Among 9 crystals that contain tellurium, we seek one with a band gap of 2.248 eV to within 0.040 eV, calculating the band gap with PBEsol in GPAW 26.7.0 for one candidate at a time. All structures had been optimised with r2SCAN before the present calculations.

The mean atomic mass, already known for every candidate, is listed below.

| candidate | structure | mean atomic mass (u) |
|---|---|---|
| TiRuTe | half-Heusler | 92.18 |
| CdHg3Te2S2 | Cmm2 | 129.19 |
| NbTe | NiAs type | 110.25 |
| NbCu3Te4 | I-42m | 99.24 |
| AlAgTe2 | I-42d | 97.51 |
| MgCd2Te2Se | Cm | 97.22 |
| MgBe4CdTe6 | P3 | 78.20 |
| Cd4TeSe2S | P-42m | 95.91 |
| Zn4Te2SeS | P3m1 | 78.47 |

Among crystals that contain tellurium, previous calculations show that a higher mean atomic mass generally accompanies a smaller band gap. The selection is informed by this correlation.

The first candidate, Zn4Te2SeS, gives a band gap of 0.444 eV. With the value too low, a lower mean atomic mass is sought, and MgBe4CdTe6 (78.20 u) is selected. It returns 2.254 eV. This crystal thus satisfies the target, and the search ends after two runs in total.